# Which pressure gives AgBr (rock salt) the density we want?

Using PBE in GPAW 26.7.0, I look for the pressure at which the density of AgBr (rock salt) equals 6.7 g/cm³, within 0.1 g/cm³. Keep in mind that the calculations cover just 0, 1.5, 3 and 6 GPa. Values in between were not computed.

Starting at 0 GPa, I obtain 6.2 g/cm³.

With the value too low, I look at what we know: pressure raises the density. This points me to 1.5 GPa, and that run gives 6.5 g/cm³.

A straight line through the last two runs reaches the target at about 2.5 GPa. The nearest setting available is 3 GPa, and it gives 6.7 g/cm³.

This meets the target of 6.7 g/cm³ within the tolerance, and the search stops.

For reference, I collect every run from the steps above in the following table, in the order in which they were made.

```
pressure (GPa)	density (g/cm³)
0	6.2
1.5	6.5
3	6.7
```